Out of 11 crystals of two elements, the aim was to find one with a density of 1.9 g/cm³, allowing 0.2 g/cm³. Candidates were calculated one after another with PW91 in VASP 6.6.1.

The table below listed the candidates with their mean atomic mass, which was known before the search began.

```
candidate           mean atomic mass (u)
CdS (wurtzite)                        72
BeTe (zinc blende)                    68
PbTe (rock salt)                     167
LiPd (WC type)                        57
InTe (rock salt)                     121
AlCl (rock salt)                      31
LiHg (CsCl type)                     104
Cu3Au (Cu3Au type)                    97
AlAs (zinc blende)                    51
PbSe (rock salt)                     143
PbS (rock salt)                      120
```

Among crystals of two elements, earlier results showed that the density was mostly higher where the mean atomic mass was higher. The search followed this trend.

The search started with AlAs. Its density was 3.6 g/cm³. The last value exceeded the target, so AlCl, with its lower mean atomic mass of 31 u, was calculated next, giving 1.8 g/cm³. The result was within the tolerance of the target, which identified this crystal as the one sought.